Finding the strain along [111] under uniaxial stress that gives TiN (rock salt) the wanted mean nearest-neighbour distance

This search looks for the strain along [111] under uniaxial stress at which the mean nearest-neighbour distance of TiN (rock salt) hits 2.1263 Å to within 0.0006 Å, using PBE as implemented in CP2K. The setup allows runs at -3.6, -2.4, -1.2 and 0 % and at nothing in between.

Starting point: -3.6 %, which gives 2.1148 Å. Our last value was too low, and since stretching a crystal usually moves its atoms apart, we know where to look next. The run at -2.4 % gives 2.1182 Å.

Drawing a straight line through the last two points puts the target near +0.5 %. So we go to 0 %, which gives 2.1260 Å. The result lies within the tolerance, and we stop the search at this point.

To keep the record complete, every run described above appears in the table below, earliest first.

```
strain (%)  mean nearest-neighbour distance (Å)
-3.6                                     2.1148
-2.4                                     2.1182
0                                        2.1260
```